We searched for the pressure at which the mean nearest-neighbour distance of SrRuO3 (cubic perovskite) equals 2.154 Å to within 0.002 Å. All runs used MACE-MPA-0 as implemented in MACE. Only the settings 0, 2.5, 5 and 10 GPa can be computed.

The starting point was 5 GPa, which gave 2.136 Å. So far the result is too low. It is known that pressure usually brings the atoms closer together. The search therefore moves to 0 GPa. There the value is 2.155 Å. This meets the tolerance. In total, the search required two runs.